Our question concerns Si2GeSn (P3m1): for which share of Si replaced by In is its lattice parameter c equal to 6.8172 Å, within a tolerance of 0.0200 Å? We answer it by calculation, using CP2K with LDA. In the present case, a calculation can be run at 0, 5.56, 12.5 and 25 % only.

We begin at 5.56 % and obtain 6.7175 Å. The value is below the target, but one run alone does not show which way to move. A second run at 25 % yields 7.0382 Å. If we draw a straight line through the last two runs, it meets the target at roughly 11.6 %. We therefore take the nearest available setting, 12.5 %, and obtain 6.8088 Å. The result meets the target of 6.8172 Å within the tolerance, and no further runs are needed.